Using CP2K 2026.2 with LDA, we calculate the mean nearest-neighbour distance of one candidate at a time until one of the 11 crystals of space group P6/mmm comes within 0.03 Å of 1.99 Å. The mean atomic mass of all candidates is known beforehand and is given in the table.

| candidate | mean atomic mass (u) |
|---|---|
| KIn9Co2 | 99.20 |
| LaCu5 | 76.11 |
| LaCu2 | 88.67 |
| Si2Sn | 58.29 |
| KAl9Co2 | 33.32 |
| YZn5 | 69.30 |
| ScCo3B2 | 40.56 |
| YCo5 | 63.93 |
| MgB2 | 15.31 |
| TiB2 | 23.16 |
| Ge2Sn | 87.99 |

Earlier results for crystals of space group P6/mmm suggest a trend: a higher mean atomic mass usually comes with a larger mean nearest-neighbour distance. The choice of candidates follows this trend. The first candidate is YZn5, and its mean nearest-neighbour distance comes out as 2.60 Å. The result is above the target, so the next candidate should have a lower mean atomic mass. We take MgB2, whose mean atomic mass is 15.31 u, and get 2.00 Å. This result agrees with 1.99 Å within the tolerance, and the search ends with this crystal after two runs.